We ask which of 12 crystals of space group R-3m has a mean nearest-neighbour distance of 2.422 Å, within 0.020 Å. The mean nearest-neighbour distance is calculated with PBE+D3(BJ) in GPAW, one candidate at a time.

The following table gives the mean atomic mass, already available for all candidates.

| candidate | mean atomic mass (u) |
|---|---|
| CuCl2 | 44.82 |
| MoS2 | 53.36 |
| Sr2N | 63.08 |
| TaSe2 | 112.96 |
| LiICl2 | 51.19 |
| NaBiS2 | 74.02 |
| CdBr2 | 90.74 |
| MgI2 | 92.70 |
| K2Sn2O3 | 51.94 |
| PtTe | 161.34 |
| ZrCl | 63.34 |
| Zn2SeS | 60.45 |

For crystals of space group R-3m, earlier results indicate that the mean nearest-neighbour distance is mostly larger where the mean atomic mass is higher. This relation helps in choosing which candidate to try.

Starting with K2Sn2O3, we obtain a mean nearest-neighbour distance of 2.316 Å. Being below the target, this result leads us to NaBiS2, which has a higher mean atomic mass of 74.02 u. The calculation returns 2.839 Å. From a linear estimate based on the last two results, the target should lie at a mean atomic mass near 56.42 u. The nearest remaining candidate, MoS2 at 53.36 u, gives 2.417 Å. The search thus ends with this crystal, which matches the target of 2.422 Å within the tolerance. In total it took three runs.